The question is which biaxial strain in the (001) plane gives Ti3Au (Pm-3n) a volume per atom of 15.829 Å³, to within 0.040 Å³, and it is answered by PBEsol calculations in VASP. Here the available settings are -2, -1, 0, +1 and +2 %, and results exist for no others.

At 0 %, the first run gives a value of 15.967 Å³. The result up to now is too high. It is known that stretching a crystal usually gives it more volume, so the setting should be changed in that sense, and we therefore try -1 %, obtaining 15.750 Å³. No available setting meets the tolerance. The settings -1 % and 0 % are neighbours and their results bracket 15.829 Å³, but both miss it by too much. The best we can offer is -1 %, which gives 15.750 Å³, while linear interpolation between the two places the target at roughly -0.6 %.